Calculations with RPBE in SIESTA 5.4.2, one candidate at a time, are used to find which of 15 crystals of space group P4/mmm has a density of 12.5 g/cm³, allowing 0.4 g/cm³.

The mean atomic mass of all candidates is already available and is shown below.

| candidate | mean atomic mass (u) |
|---|---|
| Co2PdRuSi8 | 45.84 |
| Sc3InN4 | 38.21 |
| TaCo2Rh | 100.43 |
| Al2NiRu | 53.43 |
| BaTi2PbO6 | 53.63 |
| TaRhRu2 | 121.50 |
| TiPbSeO2 | 73.21 |
| MnFePt6 | 160.16 |
| LiMg | 15.62 |
| RbLaZr2O6 | 50.28 |
| RuW | 142.45 |
| BaGa4Ag3 | 92.48 |
| GaInS2 | 62.17 |
| NbRu | 96.99 |
| Fe2Ni9Pt | 69.58 |

Earlier results for crystals of space group P4/mmm offer a useful guide: among them, a higher mean atomic mass mostly goes with a higher density. That pattern shapes the choice of which candidate to try.

1. First in line is TiPbSeO2, with a calculated density of 6.9 g/cm³.
2. The value lies below the target. A higher mean atomic mass is needed, and TaRhRu2, with 121.50 u, gives 13.4 g/cm³.
3. On a linear estimate from the last two results, the target lies at a mean atomic mass near 114.81 u. TaCo2Rh, with 100.43 u, is the closest of the remaining crystals and gives 12.6 g/cm³.

This result is close enough to the target of 12.5 g/cm³, which makes this crystal the one sought.